### Search over share of Mg replaced by Al for a set density in Mg (hcp)

This brief seeks the share of Mg replaced by Al that brings the density of Mg (hcp) to 1.777 g/cm³ within 0.050 g/cm³, using PBE in GPAW. Calculations are restricted to 0, 37.5, 62.5, 87.5 and 100 %, with no values in between.

A first run at 62.5 % yields 2.324 g/cm³.

The value is too high. With only one run the direction is unknown, so a second run follows at 0 %, giving 1.769 g/cm³.

That meets the target of 1.777 g/cm³ within the tolerance, and the search stops after two runs.

Interpolation between the runs puts exactly 1.777 g/cm³ at about 0.9 %.